Calculations with PBEsol in VASP 6.6.1 are used to find at which biaxial strain in the (0001) plane the strain normal to the plane of GaSb (wurtzite) comes to -0.44 %, within 0.04 %. Runs could be performed at -1, -0.5, +0.5 and +1 % and at no other settings.

To begin with, a run at -1 % gives 0.36 %. Here the value was too high, and a crystal that is stretched in a plane usually gets thinner across it. The next setting chosen on that basis was +0.5 %, giving -0.17 %.

On a straight line through the two latest results, the target falls at about +1.26 %, and the run at +1 %, the nearest available setting, gives -0.41 %. That result is within the tolerance, and no further runs were needed.